Finding the share of O replaced by S that gives CsAlO2 (Fd-3m) a target longitudinal speed of sound

For CsAlO2 (Fd-3m), we look for the share of O replaced by S that gives a longitudinal speed of sound of 4.415 km/s within 0.040 km/s, using PBE calculations in VASP 6.6.1. We restrict the calculations to the settings 25, 50, 75 and 100 %, since the setup admits no others.

Starting at 75 %, we find 4.713 km/s.

This is too high, and one run does not show which way to go, so we make a second run at 100 %. It gives 4.423 km/s.

The result meets the target of 4.415 km/s within the tolerance, so the search stops here.